Finding the biaxial strain in the (0001) plane at which Ru (hcp) reaches a target maximum zone-centre phonon frequency without LO shift

We look for the biaxial strain in the (0001) plane at which Ru (hcp) has a maximum zone-centre phonon frequency without LO shift of 263.3 cm⁻¹. A difference of 0.5 cm⁻¹ is allowed. The runs use r2SCAN in VASP 6.6.1. We can only run the calculation at -1.6, -0.8, 0, +0.8 and +1.6 %. No other settings are available.

We begin with 0 % and obtain 259.3 cm⁻¹. Too low. With only one point, the direction is unclear. A run at -1.6 % gives 254.5 cm⁻¹. By a straight line through the last two runs, the target lies near +1.33 %. The nearest setting is +1.6 %. It yields 263.5 cm⁻¹. This is close enough to 263.3 cm⁻¹. The search ends after three runs.